For GaS (P6_3/mmc), we seek the biaxial strain in the (0001) plane at which the band gap comes to 2.11 eV within 0.04 eV, using HSE06@PBE calculations in GPAW. The calculations rest on structures relaxed earlier with PBE+D3(BJ). Calculations are available only at 0, +1.5, +3 and +4.5 %, so the answer must be chosen from these settings.

Starting at 0 % gives 2.26 eV. The value from the first run, made at a limiting setting, exceeds the target. The search therefore continues on the only side left, where +3 % gives 1.79 eV.

A linear estimate places the target at about +1.0 %. At +1.5 %, the nearest available setting, the result is 2.14 eV. This agrees with the target of 2.11 eV within the tolerance, so the search ends after three runs.